This section records a search among 8 crystals with the half-Heusler structure for one with an elastic constant C12 of 68 GPa, with a tolerance of 4 GPa. Candidates are calculated one after another with LDA using the unnamed code. The following table lists the mean nearest-neighbour distance of the candidates, drawn from calculations carried out earlier.

```
candidate  mean nearest-neighbour distance (Å)
YPdSn                                    2.811
ScPdSn                                   2.711
GaNiAs                                   2.429
CePdSn                                   2.845
CuGeAs                                   2.539
NiRuSi                                   2.344
NiPdSi                                   2.373
PtGeAs                                   2.598
```

Earlier results for crystals with the half-Heusler structure show that those with a larger mean nearest-neighbour distance mostly have a lower elastic constant C12. This trend, which holds for crystals with the half-Heusler structure, guides the choice of candidates. The first candidate is NiRuSi, with an elastic constant C12 of 219 GPa. Since the result exceeds the target, CePdSn is chosen next for its larger mean nearest-neighbour distance of 2.845 Å. Its value is 67 GPa. The search therefore ends here, after two runs, with this crystal as the answer.